A search of crystals that contain cadmium for a specified minimum direct gap

The task was to identify which of 12 crystals that contain cadmium has a minimum direct gap of 1.60 eV within 0.10 eV. The minimum direct gap was computed successively for individual candidates with revPBE+D3(BJ) in CP2K 2026.2. The formation energy of each candidate, known from earlier calculations, is listed in the following table.

```
candidate   structure  formation energy (eV/atom)
Zn4CdSe4S        Imm2                     -0.6573
Cd4Te3Se        P-43m                     -0.3425
CdPbTeSe         P3m1                     -0.2386
Cd2HgSe2S       I-4m2                     -0.4600
Mg3CdF8          C2/m                     -3.0631
CdSe         wurtzite                     -0.5417
Cd3Hg2SeS4        R3m                     -0.4951
MgCdS2         P4/mmm                     -1.1851
CdS          wurtzite                     -0.7212
Zn3CdF8          C2/m                     -2.1392
CdS         rock salt                     -0.7358
CdS         NiAs type                     -0.6769
```

Among crystals that contain cadmium, a higher formation energy has mostly been found together with a smaller minimum direct gap in earlier results, and the selection of candidates was guided accordingly. We began with CdPbTeSe, for which the minimum direct gap is 1.07 eV. Since the result is too low, Cd3Hg2SeS4, whose formation energy is lower at -0.4951 eV/atom, was calculated next, giving 0.18 eV. The result for Cd3Hg2SeS4 runs counter to the rule of thumb, and the formation energy therefore cannot be the only consideration. To raise the result, we selected a crystal with a lower formation energy: MgCdS2, at -1.1851 eV/atom. Its calculation yields 1.66 eV. With the tolerance met, this crystal is identified as the one sought.